Calculations with GLLB-SC in GPAW are used to find at which biaxial strain in the (010) plane the minimum direct gap of BaZrS3 (Pnma) comes to 2.105 eV, within 0.020 eV. All structures had first been relaxed using PBEsol. The choice of setting is limited to -3, -1.5, 0, +1.5 and +3 %.

A first calculation at −3 % yields 1.904 eV. The search started at an end of the range. That result is too low. The remaining settings all lie on one side. We run −1.5 % next and obtain 2.116 eV. This lies within the tolerance. The search stops here, after two runs.